# Target volume per atom for LuYIr6B4 (P6/mmm): a search over share of B replaced by C

At which share of B replaced by C does the volume per atom of LuYIr6B4 (P6/mmm) come to 13.41 Å³, within 0.03 Å³? Calculations with SevenNet-l3i5, run in SevenNet, are used to settle this. No runs can be made between the listed settings, which are 0, 25, 50, 75 and 100 %.

At 100 %, the starting point, the result is 12.99 Å³. With the starting setting at the edge of what is available and its result below the target, the search can only proceed in one direction. It moves to 75 %, where the calculation returns 13.19 Å³. The linear estimate from the last two runs is about 47 %. Taking the nearest available setting, 50 %, the calculation gives 13.25 Å³. The direction of the last step was right but its size was too small, so 25 % is tried next and gives 13.43 Å³. The result is within the tolerance, so the workflow accepts it and stops the search.